**A crystal with a chosen substitution energy among mercury-doped crystals**

Among 13 mercury-doped crystals, which one has a substitution energy of 2.28 eV to within 0.30 eV? I find out by calculating candidates one by one with PBEsol, in VASP. For each candidate, the table gives its distance to the site's neighbours from earlier calculations.

```
candidate   crystal structure                      defect  mean distance to neighbours (Å)
AlNi4As3                P-6m2  Hg-doped, cell of 32 atoms                            2.550
Ag5IO6                   R-3c  Hg-doped, cell of 24 atoms                            2.678
AgInTe2                  R-3m  Hg-doped, cell of 28 atoms                            3.033
Na3BiO4                  P2/c  Hg-doped, cell of 32 atoms                            2.435
ScZnAlO4                  R3m  Hg-doped, cell of 28 atoms                            2.146
Ag3AsSe4                I-42m  Hg-doped, cell of 32 atoms                            2.662
Li7NbO6                    R3  Hg-doped, cell of 28 atoms                            2.402
Al2Pt            antifluorite  Hg-doped, cell of 24 atoms                            2.685
Al2AsPO8                  I-4  Hg-doped, cell of 24 atoms                            2.145
GaInP2                    R3m  Hg-doped, cell of 32 atoms                            2.488
AlBP2                   P-4m2  Hg-doped, cell of 32 atoms                            2.446
SrAg4BiSb                 R3m  Hg-doped, cell of 28 atoms                            3.157
Al2In3AsP4                 Cm  Hg-doped, cell of 30 atoms                            2.542
```

I choose candidates with the help of earlier results for mercury-doped crystals: in these, the distance to the site's neighbours and the substitution energy mostly move in opposite directions, so a larger distance to the site's neighbours points to a lower substitution energy.

1. A first calculation, for Hg-doped Al2In3AsP4, gives a substitution energy of 1.32 eV.
2. Since the result lies below the target, I choose a candidate with a smaller distance to the site's neighbours. It is Hg-doped AlBP2 (2.446 Å), and the result is 1.89 eV.
3. A linear estimate from the last two results places the target near a distance to the site's neighbours of 2.380 Å. The closest remaining candidate is Hg-doped Li7NbO6 (2.402 Å). It gives 5.47 eV.
4. Too high. I therefore pick Hg-doped Na3BiO4, whose distance to the site's neighbours is larger at 2.435 Å, and obtain 2.60 eV.

After four runs, I have not found a suitable crystal. The results and the search rule place the distance to the site's neighbours of the wanted crystal between 2.435 Å and 2.446 Å, and no candidate left untried lies in that interval. The nearest value I obtained was 2.60 eV, for Hg-doped Na3BiO4.